## Crystals of space group C2/m that contain oxygen screened by band gap

The question is which of 9 crystals of space group C2/m that contain oxygen reaches a band gap of 3.95 eV to within 0.10 eV. Candidates are calculated one after another with PBE+D3 in GPAW 26.7.0. The crystal structures had been relaxed beforehand with PBEsol. Below is the known mean atomic mass of every candidate.

| candidate | mean atomic mass (u) |
|---|---|
| LiInO | 46 |
| GeSn3O8 | 46 |
| Zn2As2O7 | 36 |
| Cd2As2O7 | 44 |
| SiGe2SnO8 | 35 |
| Si3GeO8 | 24 |
| CdSiO3 | 38 |
| Al2O3 | 20 |
| AlGaO3 | 29 |

Earlier results for crystals of space group C2/m that contain oxygen show that those with a higher mean atomic mass mostly have a smaller band gap. This guides the choice of candidates.

1. The search starts with Cd2As2O7, which gives 1.74 eV.
2. The result falls short of the target. The next candidate therefore has a lower mean atomic mass: AlGaO3 (29 u), which gives 3.27 eV.
3. This is too low, so a crystal with a lower mean atomic mass is taken next: Si3GeO8, with 24 u. It gives 3.92 eV.

This crystal meets the target of 3.95 eV, which concludes the search after three runs.